This record follows a search through 12 crystals that contain lead for a mean nearest-neighbour distance of 2.418 Å, within 0.040 Å. Each candidate is calculated in turn with MACE-MPA-0, using MACE 0.3.16. Before the search, we already know the mean atomic mass of each candidate, as listed below.

```
candidate             mean atomic mass (u)
Mg2ZnPbTe4 (R3m)                     103.9
V4Ni4Si3Pb (P-43m)                    60.8
ZrSn2Pb3O9 (Pmm2)                     72.9
TaFePb2O6 (Pmm2)                      74.7
GaSnPbH (P3m1)                        99.2
Sr2SnPbO6 (P4/mmm)                    59.7
Hg3PbS4 (R3m)                        117.2
PbICl (half-Heusler)                 123.2
InPbBiTe4 (I-4m2)                    148.8
MgZnPb2Sb4 (I-4)                     123.9
RuPbO4 (Cmmm)                         62.0
Pb5Se3S2 (I4/mmm)                    133.7
```

The choice is guided by what earlier results show for crystals that contain lead: where the mean atomic mass is higher, the mean nearest-neighbour distance is mostly larger as well. First we calculate PbICl, which gives 3.264 Å. Since the result exceeds the target, the next choice is V4Ni4Si3Pb, whose mean atomic mass of 60.8 u is lower. It yields 2.391 Å. This crystal is the one the search was for. It took two runs to find it.